Searching crystals that contain manganese for a crystal of given shear modulus

Goal: find, among 14 crystals that contain manganese, one with a shear modulus of 31.7 GPa (±3.0 GPa). Each candidate is calculated in turn with MACE-MPA-0 in MACE. The volume per atom of every candidate is already known from previous calculations:

```
candidate           volume per atom (Å³)
MnFe7Ni5Pt (P4mm)                   11.8
MnSnPN (P3m1)                       16.8
MnFePt2 (Pmmm)                      14.4
Mn2CdFe4Pb (R-3m)                   14.5
TiMnFe4 (P-6m2)                     12.2
TiMnS4 (P2_1/c)                     16.3
MnNi9Pt2 (P4/mmm)                   12.0
MnW3 (Pm-3n)                        14.8
MnCd2Cu (P4/mmm)                    17.2
MnFe3Ni5Pt3 (Pmmm)                  12.8
MnFeW2Si4 (Pmm2)                    13.1
MnFe2Ni7Pt2 (Pmmm)                  12.2
MnCo3 (P-6m2)                       10.7
Mn2Fe3Co3 (Pmma)                    11.5
```

Going by past results for crystals that contain manganese, those with a larger volume per atom mostly show a lower shear modulus, and the candidate is chosen accordingly.

The first candidate is MnW3, with a shear modulus of 79.0 GPa.

Above the target. A larger volume per atom is tried with MnCd2Cu (17.2 Å³), which gives 31.4 GPa.

That is the one, so no further candidates need to be checked.